## Screening films with (100) faces for a chosen ionisation energy

Among 13 films with (100) faces, I looked for one with an ionisation energy of 5.99 eV (within 0.20 eV), calculating the candidates one after another with PBEsol in CP2K. Before these calculations, all structures had been relaxed with r2SCAN. From earlier calculations, the band gap of each candidate is already known:

| candidate | crystal structure | film | band gap (eV) |
|---|---|---|---|
| MgTaNbO6(100) | P-42_1m | 9.5 Å | 2.8 |
| ZrHf3O8(100) | Cmmm | 10.3 Å | 2.7 |
| Al2InSb3(100) | I-4m2 | 11.1 Å | 0.5 |
| GeSnO4(100) | I-4m2 | 3.9 Å | 2.2 |
| BaClF(100) | P4/nmm | 10.9 Å | 5.0 |
| BaCdSbF(100) | P4/nmm | 4.6 Å | 0.7 |
| SrZrO3(100) | Pnma | 8.7 Å | 3.6 |
| Au4IN(100) | I-4m2 | 7.2 Å | 0.7 |
| Zn3TeSeS(100) | Imm2 | 8.1 Å | 1.4 |
| SrCaSb(100) | I4/mmm | 4.8 Å | 0.3 |
| GaInAs2(100) | Pmn2_1 | 8.3 Å | 1.2 |
| LaCuSeO(100) | P4/nmm | 4.0 Å | 1.1 |
| Li2CN2(100) | I4/mmm | 5.5 Å | 3.5 |

Among films with (100) faces, earlier results indicate that a larger band gap usually goes with a higher ionisation energy. That trend is used to guide the search.

For the first candidate, SrCaSb(100), the calculated ionisation energy is 2.42 eV.

The value falls short, so the next choice is SrZrO3(100), whose band gap of 3.6 eV is larger. Its result is 5.82 eV.

This crystal fits the requirement, so no further candidates need to be checked.